## Crystals that contain arsenic: locating a target volume per atom

We seek, among 11 crystals that contain arsenic, a crystal whose volume per atom is 26.933 Å³ to within 0.300 Å³. Each candidate is calculated in turn using PET-OMAD-S in UPET. Known values of the mean atomic mass for the candidates are as follows.

| candidate | structure | mean atomic mass (u) |
|---|---|---|
| Al3GaAs2P2 | P3m1 | 45 |
| GaAlAs2 | C222 | 62 |
| In2BAs3 | P3m1 | 78 |
| In3B3AsP5 | P3m1 | 51 |
| AlIn3As4 | P3m1 | 84 |
| Al2AsP | R-3m | 40 |
| Ga2AsP | P2/m | 61 |
| Ga4Cu2AsPSe4 | C222 | 69 |
| Al3GaSb2As2 | R3m | 68 |
| In3AsPN | Cm | 77 |
| Al2In2Sb3As | Fmm2 | 90 |

For crystals that contain arsenic, earlier results indicate that the volume per atom is mostly larger where the mean atomic mass is higher. The choice of candidates follows this trend.

The first candidate is Al3GaSb2As2. Its volume per atom comes out as 25.930 Å³. The result is below target, so a higher mean atomic mass is called for. Ga4Cu2AsPSe4 has 69 u and comes out at 21.421 Å³. The result for Ga4Cu2AsPSe4 moved away from the target, against the rule of thumb. The mean atomic mass is therefore not the only factor. The search continues. Since the value is too low, the next choice is Al2In2Sb3As, whose mean atomic mass is higher at 90 u. The result is 29.992 Å³. A straight line through the last two results puts the target at a mean atomic mass of about 83 u. Of the remaining candidates, AlIn3As4 comes nearest (84 u). It gives 26.860 Å³. The result meets the target of 26.933 Å³, so this is the crystal that was looked for.